The mean nearest-neighbour distance of Mg3Zn2CdO6 (Cm) is to reach 2.006 Å, within 0.001 Å, by choice of the biaxial strain in the (001) plane. Runs use MACE-MPA-0 in MACE 0.3.16. Runs are possible only at the following settings: -1.2, 0, +1.2 and +2.4 %.

The first run, at +2.4 %, gives 2.022 Å. The current value is too high. It is known that stretching a crystal usually moves its atoms apart. The next setting is therefore 0 %, giving 2.006 Å. The result is within the tolerance, and the search stops.